The search covers 12 crystals that contain cobalt. Sought: a density of states near the Fermi level of 0.96 states/eV per atom within 0.03 states/eV per atom, calculated with PBE in VASP 6.6.1, one candidate per run. Earlier calculations give the following mean nearest-neighbour distance for the candidates.

```
candidate  structure  mean nearest-neighbour distance (Å)
FeCoNiRe        Pmmm                                2.499
MnCoNiSi       F-43m                                2.454
InCo2Cu         P3m1                                2.547
CoCu3         P4/mmm                                2.498
InCoAu2Sb       P3m1                                2.745
ZrHfCoP       P2_1/m                                2.480
CoNi2Si6        Immm                                2.325
InCoO3      P6_3/mmc                                1.976
K2FeCoSe4         C2                                2.603
FeCoB2          Amm2                                1.967
CoIrRuSi6       Imm2                                2.328
CoPtSi4       P4/mmm                                2.364
```

Earlier results for crystals that contain cobalt show that a larger mean nearest-neighbour distance mostly goes with a higher density of states near the Fermi level. This guides the choice of the next candidate.

For InCoO3, calculated first, the result is 0.59 states/eV per atom. Since the value is below the target, CoNi2Si6 follows, with its larger mean nearest-neighbour distance of 2.325 Å. It gives 0.17 states/eV per atom. Against the rule of thumb, CoNi2Si6 lands further from the target. The mean nearest-neighbour distance alone does not decide the result. A larger mean nearest-neighbour distance should raise the result. Candidate InCoAu2Sb (2.745 Å) gives 0.95 states/eV per atom. That matches the target within tolerance. The search ends with this crystal.